**Adjustment of thickness of a film with (100) faces to obtain a prescribed density of states near the Fermi level for TaReSi4 (C2/m)**

For TaReSi4 (C2/m), the thickness of a film with (100) faces is varied until the density of states near the Fermi level comes within 0.03 states/eV per atom of 0.99 states/eV per atom, with each setting calculated in GPAW 26.7.0 at the PBE level. Only the settings 4, 7.9, 11.9 and 15.8 Å are available for runs.

A first calculation at 7.9 Å yields 0.58 states/eV per atom. With the value too low and the direction unknown, the next run is placed at 15.8 Å, where 0.37 states/eV per atom is found. To reverse the last change, which led away from the target, the next run is placed at 4 Å. The result is 0.98 states/eV per atom. The search is complete after three runs: the setting 4 Å gives 0.98 states/eV per atom, which meets the target of 0.99 states/eV per atom.